Of 11 crystals of space group Pmmm, I want the one whose density is 4.70 g/cm³, within 0.20 g/cm³. Calculations with MACE-MPA-0 in MACE 0.3.16 are done for one candidate at a time.

Each candidate's mean atomic mass is already available and appears in the table below.

```
candidate    mean atomic mass (u)
SrCaTiSnO6                  39.03
TiCoCuPt                    91.36
MgZnHg2O4                   69.36
TiSnO4                      38.43
Mn3Al2Co3N2                 42.36
NiIr3Si8                    71.67
Nb2CN                       52.96
SrCaZrMnO6                  36.99
SnPb2Se3                   128.34
Co3NiSi8                    38.35
CoCu3                       62.39
```

The choice is guided by earlier results for crystals of space group Pmmm. In these, crystals with a higher mean atomic mass mostly also have a higher density.

1. The first candidate is TiCoCuPt, and its density comes out as 11.43 g/cm³.
2. Above target. The next choice is SrCaZrMnO6, with a lower mean atomic mass of 36.99 u, giving 4.76 g/cm³.

With this, the crystal that meets the target of 4.70 g/cm³ is found, and the search ends.